The mean nearest-neighbour distance is to be calculated, candidate by candidate, for 12 crystals of space group Pmm2 until one matches 2.6199 Å within 0.0300 Å. All runs use PBE in VASP. The table lists each candidate with its known mean atomic mass.

\begin{tabular}{lr}
\hline
candidate & mean atomic mass (u) \\
\hline
ZrPd6Mo & 103.21 \\
Ca2TaBiO6 & 56.61 \\
Al4GaInAs4P2 & 54.51 \\
HfTaCN & 96.36 \\
Cu2ZnSnSe4 & 78.38 \\
RbLuTeSe & 116.75 \\
K2TaNbSe6 & 82.59 \\
Ta3NbSi4 & 93.51 \\
ZnHgTeSe & 118.14 \\
LiAgSiO3 & 31.82 \\
AlCu6Sn & 65.87 \\
Ca2Ag2SbAs & 82.10 \\
\hline
\end{tabular}

Guided by earlier results for crystals of space group Pmm2, in which the mean nearest-neighbour distance is mostly larger where the mean atomic mass is higher, the search proceeds accordingly.

1. Starting with Al4GaInAs4P2, we obtain a mean nearest-neighbour distance of 2.4334 Å.
2. The value is too low. Next comes AlCu6Sn, with a higher mean atomic mass of 65.87 u, giving 2.6009 Å.

No further candidates need to be examined, since this crystal meets the tolerance.